The aim here is to find the pressure at which YScGaAu (P-43m) has a density of 8.46 g/cm³, within 0.03 g/cm³. The density was calculated with PET-MAD-S 1.6 in UPET. Only the settings 0, 1.5, 3 and 6 GPa are accessible in these calculations.

We started at 1.5 GPa, which gives 8.03 g/cm³. Our value is too low. We know that pressure raises the density, so the next setting to try is 6 GPa, and it yields 8.44 g/cm³. That result lies within the tolerance, so the search stops after two runs.